The question addressed here is at which pressure the mean nearest-neighbour distance of Ca3PbO (Pm-3m) comes to 2.569 Å, allowing a deviation of 0.002 Å. Calculations with PET-OMAD-S, run in UPET 0.3.1, are used to answer it. Calculations in this data set can be run only at 0, 1, 2 and 3 GPa, and no intermediate settings are available.

The search begins at 0 GPa, where the result is 2.597 Å. The value so far was too high, and since pressure usually brings the atoms closer together, the search moved to 2 GPa, which gave 2.569 Å. As this lies within the tolerance of the target, the search ended at this point.